The question is at which biaxial strain in the (001) plane the strain normal to the plane of AlGaInP3 (Imm2) reaches 2.322 %, within 0.200 %. We answer it with MACE-MPA-0 calculations in MACE 0.3.16. For this question, the choice is limited to -2, -1, +1 and +2 %, since those are the only settings at which runs are possible.

Starting at -1 %, we obtain 1.148 %.

The current value is too low, and a crystal that is stretched in a plane usually gets thinner across it. This points to -2 % as the next setting. The run gives 2.278 %.

That meets the target within the tolerance, which ends the search after two runs.